We have 10 crystals that contain zirconium and want one with a maximum zone-centre phonon frequency without LO shift of 302 cm⁻¹, allowing 20 cm⁻¹. Calculations with PBEsol in VASP are made for one candidate at a time.

Earlier calculations give the following values of mean nearest-neighbour distance for the candidates.

| candidate | structure | mean nearest-neighbour distance (Å) |
|---|---|---|
| Zr2MoC | P6_3/mmc | 2.4421 |
| MgZrTlIr | F-43m | 2.8587 |
| Zr4CoIr3Sb4 | P-43m | 2.6639 |
| Zr4HfN5 | I4/m | 2.2522 |
| Ca2ZrTiO6 | I4/m | 2.0576 |
| Zr3Sn | Pm-3n | 2.8670 |
| Zr2Hf2CN3 | P-3m1 | 2.2665 |
| ZrVGe2 | P4/mmm | 2.5992 |
| ZrC | rock salt | 2.3358 |
| ZrV2Si2 | I4/mmm | 2.4694 |

To choose the next candidate, we use a trend seen in earlier results for crystals that contain zirconium: where the mean nearest-neighbour distance is larger, the maximum zone-centre phonon frequency without LO shift is mostly lower. First we calculate Zr4HfN5 and find 514 cm⁻¹. Since we are above the target, we choose a crystal with a larger mean nearest-neighbour distance. ZrVGe2, at 2.5992 Å, gives 311 cm⁻¹. That is close enough to the target of 302 cm⁻¹, so this crystal is our answer.